Selection of crystals of space group P4/mmm by density

Among 12 crystals of space group P4/mmm, one with a density of 4.124 g/cm³, within 0.200 g/cm³, was sought. Each candidate was calculated in turn with PBEsol in Quantum ESPRESSO.

The table below gives the known mean atomic mass of each candidate.

```
candidate   mean atomic mass (u)
CsRbPb2Br6                   111
Mn5CdSe                       67
Rb2Zr2O5                      48
RbN3                          32
Rb2Sn2O5                      54
La2HfCoO6                     61
HgZnTe2                      130
CdHg3Te3Se                   147
Pb2TeSe                      155
ZnGeTe2                       98
MgCoPb2O4                     70
Sr2ZrTiSe6                    79
```

The choice of the next candidate was guided by earlier results for crystals of space group P4/mmm: in these, a higher mean atomic mass was mostly found together with a higher density.

The first candidate was Rb2Sn2O5, with a density of 5.581 g/cm³.

This was too high, so a crystal with a lower mean atomic mass came next: RbN3, with a mean atomic mass of 32 u. It gave 2.762 g/cm³.

The straight line through the two latest results met the target at a mean atomic mass of about 43 u, and Rb2Zr2O5, at 48 u, was the nearest candidate left. It gave 4.871 g/cm³.

The search ended without a match. Based on the results obtained and the rule that guided the search, the wanted crystal was expected to have a mean atomic mass between 32 u and 48 u, but none of the untried candidates fell in that range. The closest result was that of Rb2Zr2O5, at 4.871 g/cm³.